Using SIESTA with WC, runs for NaLuTi2O6 (Amm2) at different values of pressure are made until the density comes within 0.010 g/cm³ of 5.846 g/cm³. We can run at 0, 2.5, 5 and 7.5 GPa, with nothing in between.

First run at 0 GPa: 5.666 g/cm³.

Because pressure raises the density, a value that is too low means stepping toward 5 GPa. Result: 5.844 g/cm³. 5 GPa gives 5.844 g/cm³, which meets the target of 5.846 g/cm³. That ends the search, after two runs.